This memo records a search for the pressure at which Si3GeO8 (C2/m) reaches a lattice parameter b of 5.555 Å, give or take 0.001 Å. All runs use rigid-ion Morse in LAMMPS 22 Jul 2025. I can run the calculation at 0, 2, 4 and 6 GPa and at no other setting.

Starting point: 0 GPa, with a result of 5.568 Å. It is known that pressure usually shortens the lattice parameters. The value I have is too high, so I stepped to 4 GPa on the appropriate side and obtained 5.555 Å. That meets the target within tolerance. I ended the search after two runs.